## The biaxial strain in the (001) plane at which NaLi2CuO2 (I4mm) reaches a target band gap

We search for the biaxial strain in the (001) plane that sets the band gap of NaLi2CuO2 (I4mm) to 2.422 eV within 0.010 eV. Each run uses PBEsol in VASP 6.6.1. Calculations are available only at -3, -1.5, 0, +1.5 and +3 %.

The first run, at 0 %, gives 2.357 eV.

This is below the target. We probe a second setting, +1.5 %, to find the trend. The result is 2.292 eV.

A linear estimate places the target near -1.5 %. The closest available setting is -1.5 %. The run gives 2.421 eV.

This is within the tolerance, so no further run is needed.

All runs are listed below in the order in which they were made.

```
strain (%)  band gap (eV)
0                   2.357
1.5                 2.292
-1.5                2.421
```